This search determined the biaxial strain in the (0001) plane at which the mean nearest-neighbour distance of Ti3Ta3Si2C4 (P3m1) equalled 2.249 Å within 0.001 Å, using PBE in the unnamed code. The available settings were limited to -1.6, -0.8, 0, +0.8 and +1.6 %, and no runs were made at other values.

The search began at 0 %, where the calculation gave 2.243 Å.

It was known that stretching a crystal usually moves its atoms apart. As the value was too low, +1.6 % was chosen next, and it gave 2.255 Å.

From the last two runs, a linear estimate placed the target at roughly +0.80 %. The nearest setting available was +0.8 %, which gave 2.249 Å.

The result lay within the tolerance around the target of 2.249 Å, so no further run was made.

Each of the runs described above appears in the table below, in the order in which it was made.

\begin{tabular}{lr}
\hline
strain (\%) & mean nearest-neighbour distance (Å) \\
\hline
0 & 2.243 \\
1.6 & 2.255 \\
0.8 & 2.249 \\
\hline
\end{tabular}